Which of 12 crystals of four elements has a band gap of 0.810 eV, within 0.100 eV? Candidates are calculated one after another with LDA, run in GPAW. Relaxation of the structures was done earlier, with PBE, a different method.

Listed below is the mean atomic mass of each candidate, known beforehand.

```
candidate	structure	mean atomic mass (u)
AlGa2In3N6	P1	49.58
AlTlSiO4	P6_3	46.21
Al3Ga2InN6	Pm	34.94
Sr2TaAlO6	Fm-3m	47.92
GaBPN	P3m1	31.38
K2TaNbO6	R3m	44.80
ScAlGaN3	I4mm	30.61
Zn3Pb5SeS7	P3m1	95.97
MnAlInCu	P4mm	65.07
AlGa2As2P	P3m1	57.87
Zn2Hg3Te4Se	Cm	132.19
HfTaMoC3	C2/c	81.90
```

The choice was guided by earlier results for crystals of four elements: where the mean atomic mass is higher, the band gap is mostly smaller.

Zn2Hg3Te4Se is calculated first. Its band gap comes out as 0.000 eV. Below target, so the next candidate has a lower mean atomic mass: Zn3Pb5SeS7 at 95.97 u, giving 0.614 eV. A straight line through the last two points meets the target at a mean atomic mass of about 84.41 u. HfTaMoC3 is taken as nearest, at 81.90 u, and gives 0.000 eV. Contrary to the rule of thumb, the value for HfTaMoC3 lies further from the target. Evidently more than the mean atomic mass matters. The search proceeds. To bring the result up, AlGa2As2P is calculated next, with a lower mean atomic mass of 57.87 u. It gives 0.634 eV. The last two results, joined by a straight line, point to a mean atomic mass of about 51.20 u. Nearest among those left is AlGa2In3N6 (49.58 u), which gives 0.807 eV. This crystal meets the target. The search was completed in five runs.